# Finding the right strain along [010] under uniaxial stress for a chosen density in Zr6HfTiN8 (P2/m)

The goal is a density of 7.96 g/cm³ for Zr6HfTiN8 (P2/m), give or take 0.01 g/cm³. The question is what strain along [010] under uniaxial stress gets there. We use r2SCAN calculations in VASP to find out. Runs were possible at a fixed set of settings only. These were -3, -1.5, 0, +1.5 and +3 %.

A first calculation at 0 % gives 7.85 g/cm³. The search tries −3 % next and gets 7.97 g/cm³. The reason for this choice is simple. The value was too low, and stretching a crystal usually lowers its density. This is close enough to the target of 7.96 g/cm³. The search stops after two runs. The runs suggest, by interpolation, that 7.96 g/cm³ itself is reached at about −2.75 %.